## Finding the strain along [111] under uniaxial stress that gives ZnS (zinc blende) a chosen transverse strain

We want to find the strain along [111] under uniaxial stress at which ZnS (zinc blende) has a transverse strain of -0.5 %, give or take 0.1 %. To do so, we run calculations with PBEsol in VASP 6.6.1. It helps to keep in mind that the calculations cover just -2, -1, +1 and +2 %, and nothing beyond these settings.

We begin at -2 %, which gives 0.5 %. The value so far is too high. Since a crystal that is stretched in one direction usually shrinks across it, the next setting to try is -1 %, on the side this points to. It gives 0.2 %. A straight line through the last two runs reaches the target at about +1.3 %. The nearest available setting is +1 %, which gives -0.2 %. Drawing a straight line through the two most recent results points to about +2.5 %. We take the closest setting, +2 %, and get -0.5 %. With this, the target of -0.5 % is met within the tolerance, and no further runs are needed.